Finding the biaxial strain in the (0001) plane at which BiSbTe2 (P3m1) reaches the wanted volume per atom

At what biaxial strain in the (0001) plane does the volume per atom of BiSbTe2 (P3m1) come to 32.0 Å³, within 0.1 Å³? The runs below, done with PBE+D3(BJ) in VASP 6.6.1, answer this. I should say that runs are possible at -1.2, 0, +1.2 and +2.4 % and at nothing in between.

Starting at 0 %, the result was 32.3 Å³.

Up to now the value is too high. It is known that stretching a crystal usually gives it more volume. Following that, the search moves on to -1.2 %, where the result is 32.0 Å³. That meets the target within the tolerance, so there was no need to go further. In all, the search used two runs.